Which pressure brings the lattice parameter a of SiGeO4 (P-6m2) to 5.405 Å, within 0.005 Å, can be answered with r2SCAN calculations in VASP, and that is what was done here. Runs are only possible at 0, 2, 4 and 8 GPa, so the answer has to come from one of those settings.

The first run, at 0 GPa, gives 5.420 Å. Because pressure usually shortens the lattice parameters, a result that is too high points toward 4 GPa. Running that setting gives 5.371 Å.

From a straight line through the last two runs, the target should be met at around 1.2 GPa. The closest setting is 2 GPa, and it gives 5.395 Å. No available setting hits the target. The neighbouring settings 0 GPa and 2 GPa bracket 5.405 Å, yet both miss it by more than the tolerance, with 2 GPa coming closest at 5.395 Å. Interpolating linearly between them puts the target at roughly 1.2 GPa.